**Finding the biaxial strain in the (001) plane at which Ge2SiN4 (Imma) reaches a target minimum direct gap**

At which biaxial strain in the (001) plane does the minimum direct gap of Ge2SiN4 (Imma) reach 2.338 eV, within 0.005 eV? This question is answered by calculations with PBE in VASP. Each run must use one of the following settings: -3, -2, -1 and 0 %.

The first run, at 0 %, gives 2.321 eV. An extreme setting was tried first. Its result falls short of the target, which leaves settings on one side only. Next: -2 %, with 2.377 eV.

A straight line through the last two runs reaches the target at about -0.6 %. The nearest available setting is -1 %, which gives 2.348 eV. Since -1 % and 0 % are neighbouring settings whose results bracket the target of 2.338 eV, and neither result is within the tolerance, no available setting satisfies the condition. The nearest result is 2.348 eV, obtained with -1 %. By linear interpolation the target corresponds to about -0.6 %.

All of the runs discussed so far are collected in the following table, in the order of execution.

| strain (%) | minimum direct gap (eV) |
|---|---|
| 0 | 2.321 |
| -2 | 2.377 |
| -1 | 2.348 |